Using PBEsol in Quantum ESPRESSO, we look for the strain along [0001] under uniaxial stress that gives AlBAsN (R3m) a phonon-limited electron mobility at 300 K along the stress of 369.0 cm²/(V s), within 4.0 cm²/(V s). The mobility also draws on other calculations: HSE06 bands from VASP, and GGA electron–phonon couplings from Quantum ESPRESSO. Calculations are available only at the following settings: -3, -2, -1 and 0 %.

A first calculation at 0 % yields 437.1 cm²/(V s). The first run used a setting at one end of the available range, and its value came out too high. Only the settings on one side of it therefore remain, and the next is −2 %, which gives 399.1 cm²/(V s). A straight line through the last two runs reaches the target at about −3.6 %. The nearest setting available is −3 %, which gives 366.2 cm²/(V s). That is within the tolerance, and the search stops here.